## Search over strain along [010] under uniaxial stress for a target volume per atom in AlB2AsP2 (Imm2)

We want to know the strain along [010] under uniaxial stress at which AlB2AsP2 (Imm2) has a volume per atom of 14.52 Å³, to within 0.01 Å³. The runs below were done with PET-OMAD-S in UPET. Keep in mind that runs exist for -3, -2, -1 and 0 % only.

Starting at 0 %, we obtain 14.78 Å³. Given that the value is too high and that stretching a crystal usually gives it more volume, the appropriate next setting is -2 %. It yields 14.61 Å³. The last two runs, joined by a straight line, point to about -3.1 %. The nearest available setting is -3 %. It gives 14.52 Å³. This meets the target within the tolerance. In total the search took three runs.